Finding the biaxial strain in the (001) plane at which Ba2TiSnO6 (Fm-3m) reaches a target minimum direct gap

The question addressed here is which biaxial strain in the (001) plane brings the minimum direct gap of Ba2TiSnO6 (Fm-3m) to 4.88 eV, to within 0.03 eV, and it is answered by a series of PBE0 calculations with VASP 6.6.1. The structures used here were not relaxed in the present calculations but had previously been relaxed with PBE. The setup permits computations at -2, -1, 0, +1 and +2 %, and no further settings are included in the series.

A first calculation at +2 % gives a value of 4.71 eV. With the first run placed at the outermost setting and its result below the target, every remaining candidate lies on one side. The next step is +1 %, and it gives 4.89 eV. Since this falls inside the tolerance, the search ends, after two runs in total.